The aim is to find, among 15 crystals that contain phosphorus, one with a minimum direct gap of 1.06 eV to within 0.08 eV. Each candidate was calculated in turn with PBEsol0 in VASP. Before the calculations, the structures were relaxed using r2SCAN.

The mean atomic mass is already known for each candidate:

```
candidate,structure,mean atomic mass (u)
In3AsP2,Imm2,80
Ga3In3Sb5P,Pm,99
AlIn2As2P,Cm,73
AlGa4P4N,R3m,44
Al3GaInP5,R3m,42
Sc3Al3Ga2P8,Cmm2,38
AlIn4P5,R3m,64
AlGa3TlP5,R3m,60
Al3AsP2,Imm2,36
B2AsP,Cm,32
AlB4P4N,R3m,21
Ga3AsP2,Imm2,58
Ga3In3As5P,Pmm2,80
CsP2H5O8,P-1,20
AlGa3InP5,R3m,51
```

The choice is guided by earlier results for crystals that contain phosphorus: in these, a higher mean atomic mass usually comes with a smaller minimum direct gap. First up is Ga3AsP2: its minimum direct gap comes out at 2.86 eV. The value is too high, so the next candidate, Ga3In3As5P, has a higher mean atomic mass (80 u). It yields 1.51 eV. Too high. A higher mean atomic mass should help, so Ga3In3Sb5P (99 u) comes next, giving 1.07 eV. This is the crystal sought, so the search ends here.